**BeO (wurtzite): finding the strain along [0001] under uniaxial stress that gives the wanted mean nearest-neighbour distance**

Target: a mean nearest-neighbour distance of 1.641 Å for BeO (wurtzite), within 0.003 Å. To get there, the strain along [0001] under uniaxial stress is changed and each run is calculated in SevenNet 0.13.0 with SevenNet-0. Runs can be done only at -3.6, -2.4, -1.2 and 0 %.

Starting at 0 %, the calculation gives 1.656 Å. So far the value is too high. Known from physics: stretching a crystal usually moves its atoms apart. Next run uses -2.4 % and gives 1.634 Å. On a linear estimate the target lies at about -1.6 %. The closest setting that can be run is -1.2 %: 1.647 Å. Between -2.4 % and -1.2 % the result passes 1.641 Å, yet both miss the tolerance. There is no setting in between. Best available: -1.2 %, giving 1.647 Å. By a straight line between the two, the target would be reached at roughly -1.8 %.